At what share of C replaced by B is the lattice parameter b of Ti3NbC4 (Pmmm) equal to 4.3770 Å, within 0.0020 Å? We answer with PET-OMAD-S runs in UPET. Only the settings 0, 6.25, 12.5 and 25 % can be used for runs.

We begin at 0 % and obtain 4.3343 Å. Since the first run sat at the end of the range and came out too low, the search can move in one direction only. Step: 6.25 %, giving 4.3441 Å. A straight line through the last two runs reaches the target at about 27.2 %. The nearest available setting is 25 %, which gives 4.3758 Å. This is within the tolerance, and the search stops here, after three runs.